Among 15 films with (110) faces, we looked for an ionisation energy of 5.112 eV to within 0.070 eV, calculating one candidate at a time with PBEsol+D3(BJ) in GPAW. All calculations started from structures that had been relaxed with PBE. Earlier calculations had given the band gap for every candidate, as shown in the following table.

```json
[
  {"candidate": "GaAgSe2(110)", "crystal structure": "I-42d", "film": "8.6 Å", "band gap (eV)": 1.270},
  {"candidate": "Hg3TeS2(110)", "crystal structure": "–", "film": "7 Å, S at the surface", "band gap (eV)": 0.356},
  {"candidate": "ZnBeSe2(110)", "crystal structure": "I-42d", "film": "9.7 Å", "band gap (eV)": 2.558},
  {"candidate": "BAs(110)", "crystal structure": "zinc blende", "film": "20.4 Å", "band gap (eV)": 0.252},
  {"candidate": "BaPbCl4(110)", "crystal structure": "–", "film": "10 Å, Pb at the surface", "band gap (eV)": 3.488},
  {"candidate": "Cd5Te3S2(110)", "crystal structure": "–", "film": "12 Å, S at the surface", "band gap (eV)": 0.812},
  {"candidate": "InCuSe2(110)", "crystal structure": "I-42d", "film": "8.3 Å", "band gap (eV)": 0.573},
  {"candidate": "SiS2(110)", "crystal structure": "I-42d", "film": "14.0 Å", "band gap (eV)": 2.439},
  {"candidate": "Hg3TeSe2(110)", "crystal structure": "–", "film": "7 Å, Se at the surface", "band gap (eV)": 0.513},
  {"candidate": "ZnSe(110)", "crystal structure": "zinc blende", "film": "18.3 Å", "band gap (eV)": 1.429},
  {"candidate": "BaSrCl4(110)", "crystal structure": "–", "film": "10 Å, Sr at the surface", "band gap (eV)": 4.530},
  {"candidate": "ZnO(110)", "crystal structure": "zinc blende", "film": "9.8 Å", "band gap (eV)": 1.094},
  {"candidate": "BaCl2(110)", "crystal structure": "–", "film": "10 Å, Ba at the surface", "band gap (eV)": 4.783},
  {"candidate": "BaCaCl4(110)", "crystal structure": "–", "film": "10 Å, Ca at the surface", "band gap (eV)": 4.343},
  {"candidate": "MgO(110)", "crystal structure": "rock salt", "film": "9.0 Å", "band gap (eV)": 2.050}
]
```

Among films with (110) faces, a larger band gap had mostly gone with a higher ionisation energy in earlier results, and we chose candidates accordingly.

The search began with SiS2(110). Its ionisation energy was 6.773 eV. Since the result was too high, we chose BAs(110), with a smaller band gap (0.252 eV). Its result was 5.101 eV. This crystal met 5.112 eV, which ended the search after two runs.